**Finding the biaxial strain in the (001) plane that gives BaAsF (Cmcm) a chosen volume per atom**

This section searches for the biaxial strain in the (001) plane that gives BaAsF (Cmcm) a volume per atom of 23.2 Å³, within 0.1 Å³, using r2SCAN+SOC in the unnamed plane-wave code. Runs are limited to -2, -1, 0, +1 and +2 %, and no other setting can be chosen.

The search begins with a run at 0 %, which gives 24.0 Å³. The current value is too high. Since stretching a crystal usually gives it more volume, the next setting has to lie on the side that corrects this, which is -1 %. It gives 23.6 Å³. The linear estimate from the last two runs is about -2.0 %, so the next run is at -2 %, the nearest available setting. It gives 23.2 Å³. With that, the target is reached within the tolerance and the workflow stops.